Our task is to find, among 12 crystals that contain phosphorus, a crystal whose effective electron mass equals 0.15 mₑ within 0.02 mₑ. Calculations with PBEsol in GPAW are carried out for one candidate at a time. We begin from the values of band gap found in earlier calculations, which are given for each candidate in the table.

```
candidate,band gap (eV)
Al2InBiP2 (Cm),0.457
Ba2Ca2BiPS (I4mm),0.302
LuYP2O8 (I-4m2),5.965
LuPO4 (P6_222),5.357
Sn2Pb4P2O13 (Imm2),0.822
Cs4Si2As3P (Cm),1.067
Cs2SiP2 (Ibam),1.220
Na3PSe4 (P-42_1c),0.967
ZnSnAsP (Cc),0.338
Zn3Al3AsP2S3 (Cm),1.688
ScCdPS (R3m),1.751
K4BeAsP (R3m),1.038
```

For crystals that contain phosphorus, earlier results indicate that the effective electron mass is mostly larger where the band gap is larger. The choice of candidate is guided accordingly.

1. For Cs4Si2As3P, the first candidate, the effective electron mass is found to be 0.56 mₑ.
2. The value lies above the target, which points to a crystal with a smaller band gap. For Ba2Ca2BiPS, with 0.302 eV, the result is 0.15 mₑ.

The result matches the target of 0.15 mₑ within the tolerance, so this is the crystal we were looking for.